This section searches 12 crystals of space group P2/c that contain oxygen for a band gap of 3.889 eV within 0.200 eV, calculating one candidate after another with r2SCAN in GPAW. For each candidate, the formation energy is available from earlier calculations. The values are these:

```
candidate  formation energy (eV/atom)
Hf2N2O                        −2.3714
ScTaO4                        −3.4818
TaInO4                        −2.6256
HfTiO                         −1.8789
WGeO4                         −1.8745
AlAgTe2O8                     −1.3602
YNbO4                         −3.4975
LuTaO4                        −3.5181
ZnOsO4                        −1.2210
LuNbO4                        −3.4466
ZnTeO4                        −1.3122
AlAgW2O8                      −2.2546
```

Earlier results for crystals of space group P2/c that contain oxygen show that those with a higher formation energy mostly have a smaller band gap. This guides the choice of the next candidate. Run 1: AlAgTe2O8, 0.000 eV. Too low. Next: LuNbO4, with a lower formation energy (−3.4466 eV/atom). Result: 3.830 eV. This crystal is the one sought, and the search ends after two runs.